Crystals of four elements screened for a target band gap

Which of 8 crystals of four elements has a band gap of 1.518 eV, within 0.060 eV? To answer this, the band gap was calculated for one candidate at a time with PBE in PySCF 2.15.1. The geometries used here come from an earlier relaxation with r2SCAN.

Each candidate's mean atomic mass, known before the search, is shown below.

| candidate | structure | mean atomic mass (u) |
|---|---|---|
| BiSbTe2S | Cm | 123.6 |
| KScTi2O6 | Fm-3m | 27.6 |
| RhRu3W2Mo2 | Pm | 120.7 |
| CaHfAl2O6 | R32 | 36.9 |
| BiSbTe2Se | Cm | 133.0 |
| In4SbAsP2 | P-4m2 | 89.7 |
| ZrTi2Pb3O9 | P4/mmm | 63.5 |
| HfNbCN | P3m1 | 74.4 |

Earlier results for crystals of four elements show that those with a higher mean atomic mass mostly have a smaller band gap. This trend guided the choice of candidates.

The first candidate is RhRu3W2Mo2, with a calculated band gap of 0.000 eV. Since the value falls short, a candidate with a lower mean atomic mass comes next. That is ZrTi2Pb3O9 (63.5 u), which gives 1.532 eV. This crystal is therefore the one sought, and the search ends here.